At which biaxial strain in the (0001) plane does the volume per atom of LuSi2 (P6/mmm) reach 18.42 Å³, within 0.02 Å³? We answer this with PBE calculations in Quantum ESPRESSO. Runs can be performed at 0, +0.5, +1 and +1.5 %, but not at any intermediate setting.

At 0 %, the first result is 18.21 Å³. The result so far is too low. Since stretching a crystal usually gives it more volume, we move to +0.5 %, which gives 18.32 Å³. A straight line through the last two runs reaches the target at about +0.95 %. The nearest available setting, +1 %, gives 18.42 Å³. This matches the target of 18.42 Å³ within the tolerance, so the search ends.